# Locating the thickness of a film with (11-20) faces that gives ZnCdTeSe (R3m) a chosen electron affinity

Target: an electron affinity of 4.319 eV for ZnCdTeSe (R3m), within 0.010 eV. The setting varied is thickness of a film with (11-20) faces, and each run uses LDA in VASP 6.6.1. Calculations are restricted to 6.3, 8.4, 10.5 and 12.7 Å, with no values in between.

The search starts at 10.5 Å, which gives 4.238 eV.

As the value is too low and the direction is not yet known, the next run is at 8.4 Å. It yields 4.121 eV.

That moved away from the target. Going the other way, to 12.7 Å, gives 4.323 eV.

That is close enough to 4.319 eV, and the search finishes here.